Finding the share of Se replaced by S at which Na2MgSe2 (P-4m2) reaches a chosen volume per atom

We want to find the share of Se replaced by S at which Na2MgSe2 (P-4m2) has a volume per atom of 25.05 Å³, within 0.10 Å³. The runs are done with PBEsol+D3(BJ), using SIESTA 5.4.2. It is worth stating the constraint explicitly: the only settings available for runs are 0, 25, 50, 75 and 100 %.

A first run at 75 % yields 24.38 Å³.

The result lies below the target, and one run alone does not tell us the direction. At 25 % we get 25.80 Å³.

From a linear estimate based on the last two runs, the target should lie near 51 %. The run at 50 %, as close as the settings allow, gives 25.04 Å³.

That lies within the tolerance of the target, so the search ends here.